**Locating a chosen ionisation energy among films that contain gallium**

This section searches 10 films that contain gallium for a crystal with an ionisation energy of 5.439 eV, to within 0.050 eV. Each candidate in turn is calculated in SIESTA with WC. The crystal structures had been relaxed beforehand with r2SCAN. Earlier calculations give the band gap of each candidate, as listed in the following table.

| candidate | crystal structure | film | band gap (eV) |
|---|---|---|---|
| GaAlN2(11-20) | P3m1 | 4.7 Å | 1.6 |
| GaIn4As5(100) | I-4 | 9.5 Å | 0.8 |
| AlGaInAs3(010) | Imm2 | 6.2 Å | 0.3 |
| Al2GaSb3(11-20) | P3m1 | 8.7 Å | 0.8 |
| Sr2GaSbO6(100) | I4/m | 11.0 Å | 0.9 |
| Al3GaIn2As3P3(010) | Cm | 18.2 Å | 1.1 |
| Ga5As3P2(100) | Imm2 | 3.9 Å | 1.8 |
| Al3GaO6(11-20) | R-3 | 9.8 Å | 3.4 |
| Ga2In3As5(11-20) | R3m | 8.4 Å | 1.1 |
| GaAs(001) | Pa-3 | 10.4 Å | 0.7 |

Within films that contain gallium, earlier results show the ionisation energy mostly rising as the band gap does, so that a larger band gap points to a higher ionisation energy. This guides the selection.

1. We begin with GaAs(001), which gives 4.801 eV.
2. With the last value too low, Al3GaIn2As3P3(010) is taken next, as its band gap (1.1 eV) is larger. The calculation yields 5.104 eV.
3. Fitting a straight line to the last two results gives about 1.5 eV as the band gap for the target. With 1.6 eV, GaAlN2(11-20) is the nearest candidate left, and it comes out at 5.409 eV.

This crystal is the one sought, and the search ends after three runs.